The question in this part is which of 16 crystals of three elements has a Debye temperature of 282.3 K, within 20.0 K, where the Debye temperature is calculated for one candidate at a time with SevenNet-l3i5 in SevenNet.

For each candidate, the mean atomic mass is already known, as shown in the table below.

```
candidate,structure,mean atomic mass (u)
Cs2MoCl6,Fm-3m,63.8
Hf3NbO8,Amm2,63.0
NaInO,P4/mmm,51.3
IrRuO4,Cmmm,59.5
ScAlO3,R3c,24.0
ZrIr3B2,P6/mmm,114.9
ZrHf3N4,R-3m,85.3
Fe2BiP,P-6m2,87.9
CsBiF4,R-3m,69.6
Si2Ge3Sn,Pmn2_1,65.5
LaLuF6,P2/m,53.5
HfSi4C5,I-4,35.1
Fe2CoNi,P2/m,57.3
Cs2CdCl4,I4/mmm,74.3
Co3Cu3Sn2,Amm2,75.6
HfGeS4,I4_1/a,63.2
```

Previous results for crystals of three elements reveal a tendency for a higher mean atomic mass to accompany a lower Debye temperature, and the candidates were chosen with this in mind.

1. Starting with Cs2CdCl4, the Debye temperature comes out as 113.8 K.
2. As this is too low, a crystal with a lower mean atomic mass was needed, so LaLuF6 (mean atomic mass of 53.5 u) came next and gave 315.1 K.
3. From a linear estimate based on the last two results, the target lies at a mean atomic mass of about 56.9 u. I therefore chose Fe2CoNi, the nearest remaining candidate with 57.3 u, which gives 442.3 K.
4. The value for Fe2CoNi moved away from the target instead of toward it, so the mean atomic mass is not the whole story, and further candidates were tried. Since the result is too high, I chose a crystal with a higher mean atomic mass next, namely CsBiF4 (69.6 u), and it gives 203.3 K.
5. According to a straight line through the last two results, a mean atomic mass of about 65.5 u should meet the target. The closest of the remaining crystals is Si2Ge3Sn, with 65.5 u, which gives 292.0 K.

This meets the target of 282.3 K within the tolerance, so the search ends with this crystal after five runs.